# Sr2CrN3 (P-1): finding the right pressure for a target band gap

At which pressure does the band gap of Sr2CrN3 (P-1) come to 1.02 eV, give or take 0.01 eV? We answer this with MS2 runs in VASP. The available settings are limited to 0, 3, 6 and 12 GPa, and the answer must be sought among these.

Starting point 0 GPa, result 1.14 eV. Since the first run already used an extreme setting and its value was too high, the search can only move one way. 6 GPa is next and gives 1.07 eV.

From a straight line through the two latest results, the target should be near 10.3 GPa. At 12 GPa, the closest option, the result is 1.02 eV. Close enough to 1.02 eV, so we're done.